The aim is to establish, by MACE-MPA-0 calculations in MACE 0.3.16, the biaxial strain in the (001) plane at which the volume per atom of ZrHfTi2O8 (Imm2) equals 11.70 Å³ to within 0.02 Å³. The settings that can be calculated are -0.8, 0, +0.8 and +1.6 %. Values in between cannot be run.

At 0 % the result is 11.83 Å³.

With the current result too high, the search moves to -0.8 %, because stretching a crystal usually gives it more volume. The new value is 11.71 Å³. That is close enough to the target, and the search stops at this point.